**Locating the strain along [0001] under uniaxial stress at which K2GeF6 (P-3m1) reaches a set transverse strain**

We search for the strain along [0001] under uniaxial stress that brings the transverse strain of K2GeF6 (P-3m1) to -0.088 %, allowing 0.020 %, using r2SCAN in VASP 6.6.1. Runs are possible only at -1, -0.5, +0.5 and +1 %, so the answer is limited to these settings.

The search begins at -1 %, which gives 0.202 %.

So far the result is too high. It is known that a crystal that is stretched in one direction usually shrinks across it. This points to +0.5 % as the next setting, which yields -0.099 %.

That meets the target of -0.088 % within the tolerance. The search ends after two runs.

Between the calculated points, -0.088 % itself would fall at roughly +0.445 %.